### Screening crystals of space group Immm that contain nickel for a target density

Using VASP with PBEsol, the density is calculated for one of 14 crystals of space group Immm that contain nickel after another, until one comes within 0.2 g/cm³ of 8.8 g/cm³. To guide the choice, the mean atomic mass is known for all candidates:

```json
[
  {"candidate": "CoNi2Si6", "mean atomic mass (u)": 38.31},
  {"candidate": "Co2Ni2Rh", "mean atomic mass (u)": 67.63},
  {"candidate": "NiAsSe", "mean atomic mass (u)": 70.86},
  {"candidate": "ZnCd2NiF8", "mean atomic mass (u)": 41.74},
  {"candidate": "Co2Ni5", "mean atomic mass (u)": 58.76},
  {"candidate": "Al2Ni", "mean atomic mass (u)": 37.55},
  {"candidate": "NiAsTe", "mean atomic mass (u)": 87.07},
  {"candidate": "CoNi2Sn6", "mean atomic mass (u)": 98.73},
  {"candidate": "Ti2NiSi6", "mean atomic mass (u)": 35.88},
  {"candidate": "Ni2Mo", "mean atomic mass (u)": 71.11},
  {"candidate": "Co2Ni3Si10", "mean atomic mass (u)": 38.32},
  {"candidate": "CrNi2", "mean atomic mass (u)": 56.46},
  {"candidate": "NiW2B2", "mean atomic mass (u)": 89.60},
  {"candidate": "CoNi2Ge6", "mean atomic mass (u)": 68.01}
]
```

Earlier results for crystals of space group Immm that contain nickel show that those with a higher mean atomic mass mostly have a higher density, which helps guide the choice.

A first calculation for Al2Ni yields a density of 4.7 g/cm³.

To bring the value up, a crystal with a higher mean atomic mass is needed. Co2Ni2Rh, with a mean atomic mass of 67.63 u, gives 10.1 g/cm³.

The last two results, joined by a straight line, suggest a mean atomic mass of about 60.39 u. Next is therefore Co2Ni5, at 58.76 u, the nearest remaining candidate, giving 9.4 g/cm³.

From a straight line through the last two points, the target corresponds to a mean atomic mass of roughly 51.16 u. Among the remaining crystals, CrNi2 with 56.46 u comes closest. It gives 8.9 g/cm³.

This crystal is within the tolerance, and the search is complete.